For Si3CO8 (C2/m), the band gap should come to 5.151 eV, within 0.010 eV, and the task is to find the pressure that does this. Calculations are made with HSE06@PBE in GPAW. The crystal structures had been relaxed with PBE before these calculations. For reference, the settings that can be run are 0, 4, 8 and 12 GPa. Values in between cannot be computed directly.

I start at 4 GPa, which gives 5.226 eV.

The value is too high, but one point does not show the direction. I try 8 GPa next, which gives 5.148 eV.

The result is within the tolerance, so no further runs are needed. The search took two runs in total.

An interpolation between runs gives about 7.85 GPa for exactly 5.151 eV.